Find the pressure for which the lattice parameter c of Ge6Te3Se2S (C2/m) equals 7.0600 Å, within 0.0040 Å. The calculations use PET-OMat-S and run in UPET. Calculations are available only at 0, 0.5, 1 and 1.5 GPa.

At 0 GPa, the first calculation gives 7.1095 Å.
The value so far is too high. We know that pressure usually shortens the lattice parameters. So the next setting is 1 GPa, on the side this points to. It gives 7.0622 Å.
This meets the target of 7.0600 Å within the tolerance. The search took two runs.